### Finding the biaxial strain in the (0001) plane that gives Si3Ge (R3m) a chosen strain normal to the plane

The question is which biaxial strain in the (0001) plane brings the strain normal to the plane of Si3Ge (R3m) to −1.08 %, within 0.10 %. Runs with Tersoff in LAMMPS are used to find it. The search is restricted to -3, -1.5, +1.5 and +3 %, since runs are possible at these settings alone.

The initial setting is +3 %. It gives −1.36 %.
It is known that a crystal that is stretched in a plane usually gets thinner across it. With the current value too low, this fixes the side on which the next setting lies. The run at −1.5 % gave 0.78 %.
Since the results at −1.5 % and +3 % bracket the target, +1.5 % is chosen next. It yields −0.71 %.
The target of −1.08 % lies between the results for +1.5 % and +3 %. These two settings are neighbours among those available. Neither result lies within the tolerance. The closer of the two is +3 %, with −1.36 %. A straight line between the two results reaches the target at about +2.4 %.